**Matching a required maximum zone-centre phonon frequency without LO shift across crystals that contain tin**

To determine which of 11 crystals that contain tin has a maximum zone-centre phonon frequency without LO shift of 157.0 cm⁻¹ (tolerance 30.0 cm⁻¹), successive SevenNet-l3i5 calculations were performed in SevenNet, one candidate at a time. For reference, the previously calculated volume per atom of each candidate is given in the table.

```json
[
  {"candidate": "Ni2PtSn", "structure": "Heusler", "volume per atom (Å³)": 14.1},
  {"candidate": "Cd2SnO4", "structure": "Pbam", "volume per atom (Å³)": 13.3},
  {"candidate": "InCuSnO4", "structure": "Pmc2_1", "volume per atom (Å³)": 13.1},
  {"candidate": "CaSn2PbO6", "structure": "Pmm2", "volume per atom (Å³)": 14.0},
  {"candidate": "Ti3Sn2Sb2", "structure": "C2/m", "volume per atom (Å³)": 22.5},
  {"candidate": "SnSiO4", "structure": "C222_1", "volume per atom (Å³)": 17.5},
  {"candidate": "ZrHf2SnS8", "structure": "R3m", "volume per atom (Å³)": 21.1},
  {"candidate": "SnPbTeSe", "structure": "R3m", "volume per atom (Å³)": 31.3},
  {"candidate": "Ti2SnPb3O9", "structure": "P4mm", "volume per atom (Å³)": 14.5},
  {"candidate": "ThPtSn", "structure": "half-Heusler", "volume per atom (Å³)": 26.5},
  {"candidate": "Al2SnPbO6", "structure": "I-42m", "volume per atom (Å³)": 10.8}
]
```

The selection relied on a trend seen in earlier results for crystals that contain tin, in which a larger volume per atom usually accompanies a lower maximum zone-centre phonon frequency without LO shift.

The initial candidate was InCuSnO4, whose maximum zone-centre phonon frequency without LO shift came out at 603.7 cm⁻¹. Since the value was too high, ZrHf2SnS8 was calculated next, its volume per atom of 21.1 Å³ being larger. The result was 337.4 cm⁻¹. Linear estimation from the two most recent results points to a volume per atom of about 26.5 Å³. Among the remaining crystals, ThPtSn, with 26.5 Å³, is closest and gave 137.7 cm⁻¹. This crystal thus satisfies the target of 157.0 cm⁻¹ and concludes the search.